## Search over strain along [001] under uniaxial stress for a set band gap of SrSe (rock salt)

The question is which strain along [001] under uniaxial stress brings the band gap of SrSe (rock salt) to 4.12 eV, within 0.01 eV. Calculations with GLLB-SC in GPAW answer it. All crystal structures come from an earlier relaxation with PBEsol. The available settings are -2.4, -1.2, 0, +1.2 and +2.4 %. No others can be run.

Starting at 0 % yields 4.29 eV. The value is too high, and one run gives no direction. So the next run is at -1.2 %. It gives 4.21 eV.

The linear estimate from the last two runs is about -2.5 %. The closest setting on offer is -2.4 %. The result is 4.13 eV. This is close enough to 4.12 eV. The search is complete.